This entry determines, by calculations with RPBE+D3 in GPAW, the biaxial strain in the (0001) plane that brings the density of Ga4TeSe2S (P3m1) to 4.825 g/cm³ within 0.010 g/cm³. The settings open to calculation are restricted to -3.6, -2.4, -1.2 and 0 %.

The first calculation, at −3.6 %, yields 4.988 g/cm³. The value so far is too high. Since stretching a crystal usually lowers its density, the next setting is −2.4 %, which gives 4.902 g/cm³. A linear estimate from the last two results places the target near −1.3 %. The closest setting that can be used is −1.2 %, which yields 4.821 g/cm³. That result lies within the tolerance, and the search is complete.

For reference, the runs are set out below in the order in which they were made.

| strain (%) | density (g/cm³) |
|---|---|
| −3.6 | 4.988 |
| −2.4 | 4.902 |
| −1.2 | 4.821 |